Goal: a density of 4.345 g/cm³ for TiSiP2I2 (Pm), within 0.020 g/cm³, set by pressure. All runs are r2SCAN+D3(BJ) calculations in VASP 6.6.1. The available settings are limited to 0, 0.5, 1 and 2 GPa. No other values can be run.

The search begins at 0 GPa, with a result of 4.112 g/cm³. The current value is too low, and pressure raises the density. The search therefore moves to 1 GPa. The result there is 4.336 g/cm³. This is close enough to 4.345 g/cm³. The search is complete.